Here I try to find, out of 8 films with (11-20) faces, one whose surface energy is 0.58 J/m² within 0.02 J/m². Each candidate is calculated separately with r2SCAN in VASP. For each candidate, the mean nearest-neighbour distance is available from earlier calculations:

| candidate | crystal structure | film | mean nearest-neighbour distance (Å) |
|---|---|---|---|
| Al2GaN3(11-20) | P-3m1 | 5.8 Å | 1.91 |
| Al2SbAs(11-20) | P3m1 | 10.4 Å | 2.49 |
| SnPb4Te5(11-20) | R-3m | 9.1 Å | 3.04 |
| CdPbSeS(11-20) | P3m1 | 8.1 Å | 2.63 |
| LuF3(11-20) | P-3m1 | 5.8 Å | 2.15 |
| CdO(11-20) | wurtzite | 3.6 Å | 2.21 |
| NiS(11-20) | NiAs type | 5.1 Å | 2.23 |
| CuAuSnBi(11-20) | P3m1 | 8.7 Å | 2.67 |

Earlier results for films with (11-20) faces show that those with a larger mean nearest-neighbour distance mostly have a lower surface energy. I used this to choose among the candidates. The first candidate is CdO(11-20), with a surface energy of 0.72 J/m². To bring the value down, I pick NiS(11-20), with a larger mean nearest-neighbour distance (2.23 Å), and get 0.58 J/m². This crystal meets the target of 0.58 J/m², which ends the search.